## Finding the biaxial strain in the (001) plane that gives SiGe2 (C2/m) a target volume per atom

The aim of this search is to find the biaxial strain in the (001) plane at which the volume per atom of SiGe2 (C2/m) reaches 21.664 Å³, within 0.020 Å³. Each run is an SCAN calculation in VASP. No run can be made at settings other than -0.5, 0, +0.5 and +1 %.

At 0 %, the first calculation gives 21.824 Å³. A result that is too high can be corrected with a known relation, namely that stretching a crystal usually gives it more volume. Following it, the search continues at -0.5 %, which gives 21.670 Å³. The search is complete after two runs, because this value is within the tolerance.